# Finding the share of C replaced by Ge at which SiC (wurtzite) reaches a target Debye temperature

At which share of C replaced by Ge does the Debye temperature of SiC (wurtzite) come to 552.31 K, within 30.00 K? This is determined with PBEsol in GPAW. The accessible settings are limited to 0, 33.3, 66.7, 83.3 and 100 %.

At 83.3 %, the first run yields 496.54 K. Too low, but with one run the direction is unknown. A second run at 100 % gives 449.61 K. A straight line through the last two runs reaches the target at about 63 %. The nearest available setting, 66.7 %, gives 565.13 K. This is within tolerance of the target, and the search ends.